## A beginner's guide to choosing among crystals of four elements by elastic constant C12

Here we search 10 crystals of four elements for one with an elastic constant C12 of 99.81 GPa, with a tolerance of 6.00 GPa. Each step is a SevenNet-l3i5 calculation in SevenNet 0.13.0 for a single candidate. From earlier calculations, we already know the volume per atom of each candidate. They are listed here.

```
candidate           volume per atom (Å³)
SnPbBi2O6 (R-3)                    16.95
Al3GaSb2P2 (P-4m2)                 24.86
ZrHf2TaN4 (I-4m2)                  11.57
MgPbSb4O12 (P-31m)                 13.68
Ca2ZnCdS4 (P4/mmm)                 21.35
BaCaRu2O6 (P4/mmm)                 12.72
Ti3Nb3Si2C4 (P3m1)                 12.66
Al2RuBiO6 (R3)                     10.67
Ti2Ta3NbN6 (P-6m2)                 10.51
AlCoCuIr (P3m1)                    13.02
```

For crystals of four elements, earlier results suggest that a larger volume per atom usually goes with a lower elastic constant C12. This helps us decide which candidate to try. Starting with BaCaRu2O6, we get an elastic constant C12 of 132.18 GPa. The result is above the target. Following the rule of thumb, we move to a larger volume per atom and choose MgPbSb4O12 (13.68 Å³), which gives 109.24 GPa. To bring the value down toward the target, we try SnPbBi2O6, with a larger volume per atom of 16.95 Å³. The result is 66.83 GPa. The search is now finished, and it has not found the crystal we were after. From the rule behind the search and the values computed so far, the volume per atom should fall between 13.68 Å³ and 16.95 Å³. Checking the remaining candidates shows that none of them is in this range. The nearest result came from MgPbSb4O12, at 109.24 GPa.